**Finding the pressure that gives TeI2 (rutile) the wanted band gap**

The task is to find the pressure at which the band gap of TeI2 (rutile) reaches 0.772 eV, within 0.020 eV. We answer this with r2SCAN+D3(BJ) calculations in VASP 6.6.1. The available settings are 0, 0.5, 1 and 2 GPa. Nothing in between can be computed.

Starting at 0 GPa, we obtain 0.903 eV. The first run, at the outermost setting, gave a value that is too high. With that, the search can only move in one direction. Next comes 0.5 GPa, with a result of 0.777 eV. That is close enough to 0.772 eV, and the search ends after two runs.